We set out to find which biaxial strain in the (001) plane gives MnAl4CoNi4 (P4mm) a volume per atom of 12.16 Å³, within 0.01 Å³, by calculating with PBE in VASP 6.6.1. The calculations can only be run at a fixed set of settings, however: 0, +1, +2 and +3 %.

A first calculation at 0 % comes out at 12.07 Å³. So far the value is too low. Since stretching a crystal usually gives it more volume, the next setting to try is +2 %, which gives 12.25 Å³. If the last two results are joined by a straight line, the target lies at about +1.0 %. The nearest setting available, +1 %, gives 12.16 Å³. The search is over: the run at +1 % gives 12.16 Å³, which meets the target of 12.16 Å³. It took three runs.